Candidates are 9 crystals that contain boron. Want minimum direct gap at 0.84 eV, within 0.07 eV. r2SCAN+rVV10 in VASP, one at a time. Relaxation was done separately, with rev-vdW-DF2. Candidates and their mean atomic mass, known in advance:

| candidate | mean atomic mass (u) |
|---|---|
| YAlBN3 (Cmcm) | 28.12 |
| InB2N3 (P6_3/mcm) | 29.74 |
| B6PN5 (P-62m) | 13.82 |
| AlB3N4 (C2/m) | 14.43 |
| B2SbN3 (P6_3/mcm) | 30.90 |
| AlB2As3 (Cmcm) | 45.56 |
| AlB5P2N4 (Cm) | 16.58 |
| AlB3As2N2 (Pmm2) | 29.66 |
| AlB3P2N2 (P3m1) | 18.67 |

For crystals that contain boron, a higher mean atomic mass mostly goes with a smaller minimum direct gap. That is from earlier results. We use it to pick the next candidate.

1. B2SbN3 first. Result: 0.92 eV.
2. Too high. Next comes AlB2As3, whose mean atomic mass is higher at 45.56 u. Its result is 0.84 eV.

This is the one. We stop here.